The goal is an elastic constant C33 of 86.92 GPa, within 8.00 GPa, found among 9 crystals of space group R3c. The elastic constant C33 of each candidate is calculated in turn with MACE-MPA-0 in MACE. From earlier calculations, we already know the formation energy of every candidate. The table lists them.

```
candidate  formation energy (eV/atom)
ScInO3                          -2.68
MgHfO3                          -3.34
LiTaO3                          -2.88
NaNbO3                          -2.59
AlGaO3                          -2.58
LiTaSe3                         -0.73
VAgS3                           -0.37
LiTaS3                          -0.93
GaInS3                          -0.49
```

We can use a trend seen before in crystals of space group R3c: a higher formation energy mostly comes with a lower elastic constant C33. It points to the next candidate.

We start with VAgS3 and get 63.64 GPa. The value falls short, so we pick LiTaSe3, with a lower formation energy of -0.73 eV/atom. Its result is 73.67 GPa. By a linear estimate, the target needs a formation energy of about -1.21 eV/atom. Among the remaining crystals, LiTaS3 is closest at -0.93 eV/atom. Its result is 93.26 GPa. That fits the target of 86.92 GPa. The crystal is found after three runs.